Looking through films with (0001) faces that contain silicon for the right work function

The question was which of 10 films with (0001) faces that contain silicon has a work function of 4.19 eV, within 0.04 eV. I calculated the work function one candidate at a time with PBE in VASP 6.6.1.

I have listed the mean nearest-neighbour distance for every candidate below, as known from earlier calculations.

| candidate | crystal structure | film | mean nearest-neighbour distance (Å) |
|---|---|---|---|
| TaSi2(0001) | P6_222 | 8.8 Å | 2.5981 |
| VSi2(0001) | P6_422 | 8.5 Å | 2.4821 |
| WSi2(0001) | P6_222 | 6.6 Å | 2.5339 |
| Hf5Si4Sn6(0001) | – | 13 Å, Si at the surface | 2.7917 |
| Pt2Si3(0001) | P6_3/mmc | 18.1 Å | 2.4593 |
| ZnIr2Si2(0001) | P-3m1 | 11.0 Å | 2.4334 |
| NbSi2(0001) | P6_222 | 6.6 Å | 2.5937 |
| AlCo2Si2(0001) | P-3m1 | 4.6 Å | 2.3444 |
| GaMoSi(0001) | P3_212 | 8.8 Å | 2.5667 |
| MoSi2(0001) | P6_222 | 6.6 Å | 2.5249 |

To choose, I relied on what earlier results show for films with (0001) faces that contain silicon: where the mean nearest-neighbour distance is larger, the work function is mostly smaller.

I started with GaMoSi(0001), which gave 4.08 eV. The value was below the target. Going to a smaller mean nearest-neighbour distance meant MoSi2(0001), at 2.5249 Å, which gave 4.16 eV. This one fits, and the search ended after two runs.